# Screening films with (0001) faces for a given work function

Which of 10 films with (0001) faces has a work function of 4.0 eV, within 0.1 eV? The work function is calculated with PBEsol in Quantum ESPRESSO, one candidate at a time.

Known values of the mean nearest-neighbour distance, from previous calculations, for all candidates:

```
candidate       crystal structure                    film  mean nearest-neighbour distance (Å)
VSi2(0001)                 P6_222                  10.6 Å                                 2.47
Co(0001)                 P6_3/mmc                   4.0 Å                                 2.36
Co3Ru(0001)              P6_3/mmc                   8.0 Å                                 2.44
Zr(0001)                      hcp                  12.8 Å                                 3.05
In(0001)                 P6_3/mmc                   8.1 Å                                 3.27
CuAu2(0001)                 P-3m1                   6.6 Å                                 2.65
KMo3Te3(0001)              P6_3/m                   6.8 Å                                 2.77
MnFe2Ni9(0001)              P-3m1                  18.2 Å                                 2.45
TiNi3(0001)              P6_3/mmc                   6.2 Å                                 2.47
TiAg(0001)                      –  9 Å, Ag at the surface                                 2.78
```

The choice of the next candidate follows a trend from earlier results for films with (0001) faces: where the mean nearest-neighbour distance is larger, the work function is mostly smaller.

Run 1: TiNi3(0001), with a work function of 5.1 eV. The value is too high. The candidate Zr(0001) has a larger mean nearest-neighbour distance, 3.05 Å, and its result is 4.3 eV. The last two results define a straight line that reaches the target at a mean nearest-neighbour distance of about 3.27 Å. The next candidate, In(0001) (3.27 Å), gives 4.0 eV. The crystal meets the criterion, so no further candidate is needed. Total: three runs.